The question is at which pressure the band gap of SnSiO4 (P2_1/c) reaches 2.40 eV, within 0.02 eV. This is answered by calculations with PBEsol in VASP 6.6.1. Apart from 0, 2, 4 and 8 GPa, no settings are accessible to the runs.

The initial run was done at 0 GPa and yields 2.07 eV.
The first run was made at an extreme of the available settings, and its result was too low. Only settings on one side therefore remain, so 4 GPa was tried next. This gave 2.24 eV.
The linear estimate based on the last two points is about 7.8 GPa. Since 8 GPa is the nearest setting that can be used, it was run next and yields 2.40 eV.
The result is close enough to the target of 2.40 eV, and three runs were needed in total.